Sought: the share of Y replaced by Hf that brings the Grüneisen parameter of YB2 (P6/mmm) to 1.354, within 0.008. Each run uses PBEsol in Quantum ESPRESSO. The available settings are 0, 33.3, 66.7 and 100 %. No other setting can be run.

The search begins at 0 %, with a result of 1.195. The first run used the setting at one end of the range, and its result was too low. Only settings on one side remain, so the next run used 66.7 %, which gave 1.339.

Still short of the target in the right direction, the search continues at 100 %. It gives 1.359. Since the result is within the tolerance, the search ends.